Among 15 crystals of three elements, I looked for one with a minimum direct gap of 3.51 eV, within 0.20 eV. I calculated the minimum direct gap with PBE in SIESTA, one candidate at a time. Earlier calculations give the formation energy for all candidates. I list them below.

```
candidate         structure  formation energy (eV/atom)
ZnSnO3                 C2/m                     -1.4898
Y2MgS4                P-6m2                     -1.8059
TaCu3S4               P-43m                     -0.6199
LiNbO3     cubic perovskite                     -2.4857
SrZrO3               I4/mcm                     -3.3851
ScTaO4                 C2/c                     -3.2188
CsGaF4                I-4m2                     -2.7442
LiNbO3                 Pnma                     -2.5519
RbIO4                 F-43m                     -0.3643
Sr2HfO4                Pbam                     -3.2698
Sc3AlN4               Pm-3m                     -1.8919
GaIn3P4                 R3m                     -0.2558
Y4N3F3                   C2                     -2.6158
Si3GeO8                  C2                     -2.2873
Sn2SeS               Pmn2_1                     -0.4900
```

For crystals of three elements, the earlier data suggest a pattern: the formation energy and the minimum direct gap mostly move in opposite directions. So when I needed a smaller minimum direct gap, I looked at candidates with a higher formation energy. For the first candidate, TaCu3S4, I obtained 2.36 eV. That is too low, so I moved to a crystal with a lower formation energy: ZnSnO3, at -1.4898 eV/atom. It gave 0.49 eV. ZnSnO3 did not follow the rule of thumb: its result moved away from the target. So the formation energy is only part of the picture, and the search continued. Since the result was too low, the next candidate needed a lower formation energy. I chose SrZrO3, with -3.3851 eV/atom, and got 3.64 eV. Since this result is within the tolerance, I stopped here. This is the crystal the search was for.